Which of 11 crystals that contain aluminium has a mean nearest-neighbour distance of 2.49 Å, within 0.03 Å? I calculate the mean nearest-neighbour distance one candidate at a time with LDA in SIESTA.

The table shows the mean atomic mass, which is known for all candidates.

```
candidate	structure	mean atomic mass (u)
Ti2AlC	P6_3/mmc	33.68
Al2In3Sb3P2	Imm2	82.57
Sc2AlGa2N5	R3m	32.64
VAl2	P6/mmm	34.97
Sc2Al2InN5	Imm2	32.87
AlCuO2	R3m	30.63
Al2Ga2Sb3P	Pm	73.71
Al4Ni2AgIr	P4/mmm	65.68
NbAlRu2	P4/mmm	80.51
HfAl2PbO6	P4/mmm	53.56
Al4Ga4Sb5As3	P3m1	76.27
```

For crystals that contain aluminium, earlier results show mean atomic mass and mean nearest-neighbour distance mostly rising together: a higher mean atomic mass usually means a larger mean nearest-neighbour distance. I pick candidates accordingly.

1. The search begins with NbAlRu2, with a mean nearest-neighbour distance of 2.63 Å.
2. Too high. I pick Al2Ga2Sb3P, with a lower mean atomic mass of 73.71 u, and get 2.50 Å.

This crystal fits the requirement. Search complete.